### Control of band gap in GeO2 (rutile) by pressure

Using HSE06@PBE in GPAW 26.7.0, runs at several settings of the pressure are made until the band gap of GeO2 (rutile) lies within 0.040 eV of 3.664 eV. The crystal structures were relaxed beforehand with PBEsol. Calculations are available only at 0, 4, 8 and 16 GPa.

A first calculation at 0 GPa gives 3.420 eV. The value from the first run, at the end of the range, is too low. The search therefore continues on the one remaining side with 4 GPa, which yields 3.645 eV. This meets the target of 3.664 eV within the tolerance, and no further runs are needed.